The question was which biaxial strain in the (0001) plane gave Al2AsP (R3m) a density of 2.958 g/cm³, within 0.008 g/cm³. It was answered with calculations using PBEsol in VASP 6.6.1. The workflow allowed runs at 0, +1.2, +2.4 and +3.6 % and at no other settings.

The search began at 0 %, which gave 3.064 g/cm³. The current value was too high, and stretching a crystal usually lowers its density. Accordingly, +2.4 % was chosen as the next setting. Its run gave 2.960 g/cm³. The result lay close enough to the target of 2.958 g/cm³, so the search stopped here.